Which of 10 crystals of space group Cmc2_1 has a volume per atom of 27.55 Å³, within 0.70 Å³? The volume per atom is calculated for one candidate at a time with LDA in VASP.

Each candidate's mean atomic mass is already known. The table below lists these values.

| candidate | mean atomic mass (u) |
|---|---|
| CsHgSbS3 | 91.9 |
| MoP2 | 52.6 |
| LaSbO4 | 54.1 |
| LiSi2N3 | 17.5 |
| MgTiSnO5 | 33.9 |
| Li2SiO3 | 15.0 |
| GaInS3 | 56.1 |
| Si3GeC2 | 30.2 |
| CsHgSbSe3 | 115.4 |
| K2Se3 | 63.0 |

For crystals of space group Cmc2_1, earlier results indicate that the volume per atom is mostly larger where the mean atomic mass is higher. The search uses this to decide which candidate to try.

The first crystal to be calculated is GaInS3, and the result is 21.38 Å³. To bring the value up, the next candidate should have a higher mean atomic mass. The choice is CsHgSbS3, at 91.9 u, which gives 27.37 Å³. The search is complete after two runs, because this crystal matches the target within the tolerance.